For ScTaPd6 (P4/mmm), the density depends on strain along [110] under uniaxial stress. The aim is a value of 11.97 g/cm³, within 0.02 g/cm³. The calculations are done with PBEsol in VASP. The settings at which a calculation may be performed are restricted to -3, -1.5, 0, +1.5 and +3 %.

At -3 %, the first run yields 12.04 g/cm³. So far the result was too high. It is known that stretching a crystal usually lowers its density. That pointed to 0 % as the next setting. The run gave 11.88 g/cm³. A straight line through the last two runs reaches the target at about -1.7 %. The nearest available setting is -1.5 %. It gives 11.96 g/cm³. The value is close enough to the target. No further runs are needed.